Screening films with (010) faces by ionisation energy

We search 11 films with (010) faces for an ionisation energy of 6.1 eV, within 0.1 eV. Candidates are calculated one by one with LDA in Quantum ESPRESSO. The table below shows the band gap of each candidate, as found in earlier calculations.

```
candidate           crystal structure              film  band gap (eV)
Mg2CdHg2Te3S2(010)                 Cm             6.5 Å           1.57
BaZn2As2(010)                    Pnma             4.2 Å           0.87
HfSiO4(010)                      Cmmm             6.5 Å           2.11
HfTiO4(010)                        Pc            14.7 Å           2.65
BiSeI(010)                       Pnma             8.4 Å           1.62
Si2Ge3Sn(010)                    Imm2  18.0 Å, H-capped           0.39
Pb2SeS(010)                      C2/m             4.2 Å           1.53
Pt3Se4S2(010)                      Cm             3.7 Å           0.20
Ta2O5(010)                       Cmmm            19.4 Å           0.90
ZnCd2SeS2(010)                     Cm             4.0 Å           2.08
Al2In2As3P(010)                    Cm             8.2 Å           1.15
```

For films with (010) faces, earlier results show that a larger band gap mostly goes with a higher ionisation energy. This guides the choice. The first calculation, for HfTiO4(010), gives an ionisation energy of 7.6 eV. That is too high. So we take a crystal with a smaller band gap: BiSeI(010), at 1.62 eV. It gives 6.1 eV. The search succeeds with BiSeI(010), at 6.1 eV, after two runs.